Which of 14 crystals that contain oxygen has a band gap of 7.111 eV, within 0.300 eV? We calculated the band gap one candidate at a time with r2SCAN+D4 in VASP. Each structure was first relaxed with r2SCAN, and these calculations started from the result.

We already had the mean atomic mass of each candidate, listed here.

```
candidate           mean atomic mass (u)
Ba2LaCu3O7 (Pmmm)                   55.1
KGaSO (Pmm2)                        39.2
Si2N2O (Cmc2_1)                     20.0
ZnCd5O6 (P-3m1)                     60.3
MgSb2O6 (P4_2/mnm)                  40.4
Mg2ZnCdO4 (Pm)                      36.3
SrSO3 (P2_1/m)                      33.5
LaSO (Cmce)                         62.3
SiCO4 (P2_1)                        17.3
SrCu2O2 (I4_1/amd)                  49.3
AlGaCu2O4 (Imm2)                    36.0
Al2SiO5 (P-1)                       20.3
ZnCdO2 (I4_1/amd)                   52.4
SrHgO2 (Pnma)                       80.1
```

Among crystals that contain oxygen, a higher mean atomic mass has mostly gone with a smaller band gap in earlier results, and this guides which candidate to try.

The search began with Ba2LaCu3O7, with a result of 0.000 eV.

The result is under the target, so the next choice was SiCO4, with its lower mean atomic mass of 17.3 u. It gives 7.293 eV.

The target, 7.111 eV, is thus matched within the tolerance, and the search ends with this crystal after two runs.